## Volume per atom of BAs (zinc blende) as a function of biaxial strain in the (001) plane

We determine, with PBE+D3 in VASP, the biaxial strain in the (001) plane at which BAs (zinc blende) attains a volume per atom of 14.13 Å³ to within 0.03 Å³. The accessible settings are restricted to 0, +0.75, +1.5 and +2.25 %.

The run at 0 % returns 13.73 Å³. With the value too low, the next step follows from physics: stretching a crystal usually gives it more volume. Hence +0.75 %, giving 13.89 Å³.

Moving further in the same direction, to +1.5 %, yields 14.04 Å³. A linear estimate from the last two runs points to about +1.95 %. We run the nearest setting, +2.25 %, and obtain 14.20 Å³. Between the adjacent settings +1.5 % and +2.25 %, the result crosses the target of 14.13 Å³ without either falling within tolerance. +2.25 % is closest, with 14.20 Å³. Linear interpolation gives about +1.92 %.